Among 11 crystals of the Cu3Au type, one with a net spin moment per atom of 0.58 μB, within 0.05 μB, was sought by calculating candidates in sequence with FLEUR and WC. All structures had first been relaxed using PBEsol. For each candidate, the density of states near the Fermi level was already available from earlier calculations. These values are as follows.

| candidate | DOS within 0.2 eV of the Fermi level (states/eV per atom) |
|---|---|
| MnPt3 | 0.809 |
| TiCo3 | 1.401 |
| MnNi3 | 1.150 |
| GdRu3 | 1.288 |
| Fe3Sn | 0.861 |
| GaFe3 | 0.533 |
| Ce3In | 3.259 |
| Fe3Si | 0.930 |
| GaNi3 | 0.902 |
| Fe3Ge | 0.757 |
| GdIr3 | 1.015 |

For crystals of the Cu3Au type, earlier results indicate that the net spin moment per atom is mostly smaller where the density of states near the Fermi level is higher. I chose the candidates accordingly.

A first calculation for GdIr3 gave 1.70 μB. As the result was above the target, the next candidate needed a higher density of states near the Fermi level. Ce3In, with 3.259 states/eV per atom, gave 0.49 μB. The value was too low. TiCo3 has a lower density of states near the Fermi level (1.401 states/eV per atom) and gave 0.57 μB. This crystal is the one that was sought, and the search ended after three runs.